At which biaxial strain in the (001) plane does the Fermi velocity of Al2Ni (I4/mmm) reach 7.89 ×10⁵ m/s, within 0.03 ×10⁵ m/s? This is answered here by calculations with RPBE in SIESTA. For reference, the available settings are -1, -0.5, 0, +0.5 and +1 %, and no others.

The first run, at +1 %, gives 8.23 ×10⁵ m/s. A value above the target at the outermost setting leaves settings on one side only. The next, +0.5 %, yields 8.09 ×10⁵ m/s.

From the last two runs, a linear estimate gives roughly -0.21 %. The next run is at 0 %, the nearest available setting, with a result of 7.91 ×10⁵ m/s. This lies within the tolerance, so the search ends after three runs.

Below, the runs described in this text are set out in the order they were done.

```
strain (%)  mean Fermi velocity (×10⁵ m/s)
1                                     8.23
0.5                                   8.09
0                                     7.91
```